## On the biaxial strain in the (100) plane required for a given band gap of SiGe3O8 (P2/m)

The question considered here is which biaxial strain in the (100) plane gives SiGe3O8 (P2/m) a band gap of 2.18 eV, to within 0.03 eV. It is answered with LDA calculations carried out in FLEUR. Prior to these calculations, all structures were relaxed with r2SCAN. The set of settings at which calculations were possible is limited to -1, 0, +1 and +2 %.

At 0 %, the initial run yields 2.28 eV. This value is too high. Since a single run does not indicate in which direction to proceed, a second calculation is made at +2 %, which yields 1.96 eV.

A straight line through the last two results reaches the target at about +0.6 %. The nearest available setting is +1 %, which gives 2.11 eV. The search ends without a suitable setting. Although 2.18 eV lies between the results for 0 % and +1 %, which are adjacent among the available settings, both fall outside the tolerance. Of these, +1 % comes closest, giving 2.11 eV, and a straight line between the two results would reach the target near +0.6 %.